The aim is to find, among 12 crystals that contain sulfur, one with a maximum zone-centre phonon frequency without LO shift of 232.7 cm⁻¹ to within 10.0 cm⁻¹. Each candidate is calculated in turn with MACE-MPA-0 in MACE 0.3.16. The following table gives the known mean atomic mass for all candidates.

```
candidate	structure	mean atomic mass (u)
MgCu4S5	R3m	43.88
Zn2TeS	R3m	72.60
RbIrS2	R-3m	85.45
Li2ZnSiSe2S2	C2	41.18
Ge6Te3Se2S	C2	84.05
ZnCdHg2S4	Cm	88.40
Mg4TeSe2S	Pm	51.85
CaOsS3	I4/mcm	65.30
Ba2H3S6N	P-62m	40.34
MgPb2SeS2	Imm2	96.97
SiSnS4	C2	45.84
MgZn2CdS4	P3m1	49.46
```

Among crystals that contain sulfur, a higher mean atomic mass has mostly gone with a lower maximum zone-centre phonon frequency without LO shift in earlier results, and the search uses this as a guide.

Starting with MgZn2CdS4, we obtain 345.6 cm⁻¹. Too high. The next choice is Mg4TeSe2S, whose mean atomic mass of 51.85 u is higher, and its result is 295.0 cm⁻¹. The result exceeds the target. We move to a higher mean atomic mass and take CaOsS3 (65.30 u), which yields 439.1 cm⁻¹. Contrary to the rule of thumb, the result for CaOsS3 is further from the target. So the mean atomic mass does not fully determine the outcome. The search goes on. To bring the value down, the next candidate has a higher mean atomic mass. This is Zn2TeS at 72.60 u, giving 259.6 cm⁻¹. Since the value is above the target, we turn to Ge6Te3Se2S, with a higher mean atomic mass of 84.05 u. It returns 226.1 cm⁻¹. The result is close enough to 232.7 cm⁻¹, and this crystal completes the search.